Finding the biaxial strain in the (110) plane that gives CoRuSiGe (P4mm) the wanted Fermi velocity

Question: which biaxial strain in the (110) plane brings the Fermi velocity of CoRuSiGe (P4mm) to 2.377 ×10⁵ m/s, within 0.004 ×10⁵ m/s? We use LDA calculations in FLEUR to find out. The crystal structures were relaxed beforehand with another method, PBEsol. Pick the setting from this list: -3, -2, -1 and 0 %. Other values cannot be run.

First we calculate at 0 %. This gives 2.389 ×10⁵ m/s. The first run used the setting at one end of the range, and its value is too high. Only settings on one side are left. The next run uses -2 %. It gives 2.345 ×10⁵ m/s.

From the last two runs, a straight line points to about -0.5 %. We use -1 %, the nearest available setting. The result is 2.378 ×10⁵ m/s. This is close enough to 2.377 ×10⁵ m/s. We stop after three runs.

For reference, the table below lists the runs in the order in which they were carried out.

| strain (%) | mean Fermi velocity (×10⁵ m/s) |
|---|---|
| 0 | 2.389 |
| -2 | 2.345 |
| -1 | 2.378 |